We sought the thickness of a film with (110) faces at which the density of states near the Fermi level of Zr2Cu (I4/mmm) reaches 1.580 states/eV per atom, within 0.030 states/eV per atom, using LDA calculations in CP2K. The geometries come from an earlier relaxation with PBEsol. No setting other than 4.5, 6.8, 9 and 11.3 Å is accessible to the calculations.

The first run, at 6.8 Å, gave 1.371 states/eV per atom. Since one run alone gives no direction and the value was too low, a second run followed at 11.3 Å. It yielded 1.016 states/eV per atom. The last step went the wrong way, so the next run was at 4.5 Å, on the other side. It gave 1.567 states/eV per atom. This meets the tolerance. In total, the search required three runs.